For CeO2 (fluorite) I look for the biaxial strain in the (001) plane that brings the minimum optical phonon frequency to 301.04 cm⁻¹, give or take 2.00 cm⁻¹, using PBEsol in GPAW 26.7.0. Runs are possible at -2, -1, 0, +1 and +2 % only, so I have to work with those points.

Run 1, at +2 %, gives 254.56 cm⁻¹.

My first run was at one end of the range of settings, and its value came out too low. That leaves only settings on one side, so I ran +1 % next. It gives 267.26 cm⁻¹.

Drawing a straight line through the last two results, I expect the target near −1.7 %. I run the closest setting, −2 %, and get 299.68 cm⁻¹.

The result matches the target of 301.04 cm⁻¹ closely enough, so I end the search.